We're looking through 13 crystals of two elements for a maximum zone-centre phonon frequency without LO shift of 337.6 cm⁻¹, with a tolerance of 20.0 cm⁻¹. The maximum zone-centre phonon frequency without LO shift of each candidate is calculated with LDA in CP2K as we go. The table below lists the mean nearest-neighbour distance of each candidate, known from earlier calculations.

```
candidate,mean nearest-neighbour distance (Å)
Sn3N4 (I-43d),2.02
In4Ag (P-6m2),3.06
CuSe (P4/nmm),2.40
Si5Sn (Cmc2_1),2.36
GaSb (P4/mmm),3.17
Ag2O (Pn-3m),2.02
Ni3Sb (Cu3Au type),2.59
ZrO (rock salt),2.25
HgS (zinc blende),2.53
NiSi2 (fluorite),2.31
MgTe (rock salt),2.96
Si2Ge (P-3m1),2.35
GeO2 (rutile),1.86
```

So for crystals of two elements, earlier results say the mean nearest-neighbour distance and the maximum zone-centre phonon frequency without LO shift mostly move in opposite directions. A larger mean nearest-neighbour distance tends to mean a lower maximum zone-centre phonon frequency without LO shift, and we pick on that basis. We start with CuSe, whose maximum zone-centre phonon frequency without LO shift comes out as 246.4 cm⁻¹. This undershoots. The search turns to ZrO, whose mean nearest-neighbour distance is smaller at 2.25 Å. The result is 419.9 cm⁻¹. Taking a straight line through the last two results, the target lands at a mean nearest-neighbour distance near 2.32 Å, so we try NiSi2, at 2.31 Å, and get 336.1 cm⁻¹. This is the crystal that meets 337.6 cm⁻¹, and we stop.